# Searching crystals that contain sodium for a chosen Fermi velocity

We had 9 crystals that contain sodium and wanted one with a Fermi velocity of 9.855 ×10⁵ m/s, give or take 0.300 ×10⁵ m/s. Each candidate took its own LAK calculation in VASP, one after the other. The geometries came from an earlier relaxation with PBEsol.

For every candidate the mean atomic mass was on hand from the start, listed in the table below.

```
candidate  structure  mean atomic mass (u)
NaSn2         I4/mmm                 86.80
Na2AgN        P4/mmm                 41.96
NaCdO2          R-3m                 41.85
NaTiSe2         R-3m                 57.20
NaTiO2          R-3m                 25.71
NaSn2           Fmmm                 86.80
NaTiS2          R-3m                 33.74
NaHg2         P6/mmm                141.39
NaInO         P4/mmm                 51.27
```

The choice was guided by earlier results for crystals that contain sodium, where those with a higher mean atomic mass mostly also had a higher Fermi velocity.

The search began with NaInO, at 7.640 ×10⁵ m/s.

The value was too low. Next came NaSn2 (I4/mmm), a crystal with a higher mean atomic mass (86.80 u), and it gave 8.928 ×10⁵ m/s.

That was too low, so the next crystal had a higher mean atomic mass. It was NaHg2, with 141.39 u, and it gave 9.940 ×10⁵ m/s.

That matched 9.855 ×10⁵ m/s, which made this the crystal we had been after.